## Searching over the biaxial strain in the (001) plane for a target mean nearest-neighbour distance in MgAg3 (Cu3Au type)

At what biaxial strain in the (001) plane does the mean nearest-neighbour distance of MgAg3 (Cu3Au type) reach 2.9348 Å, to within 0.0004 Å? We answer this with calculations using optB88-vdW in SIESTA. Calculations are possible at 0, +0.5, +1 and +1.5 %, but not at any setting in between.

Starting at +0.5 %, we obtain 2.9339 Å. The value is too low. A second run, at 0 %, is needed to see which direction helps, and it gives 2.9349 Å. This is within the tolerance, so the search stops here. If we interpolate between the runs, exactly 2.9348 Å corresponds to about +0.050 %.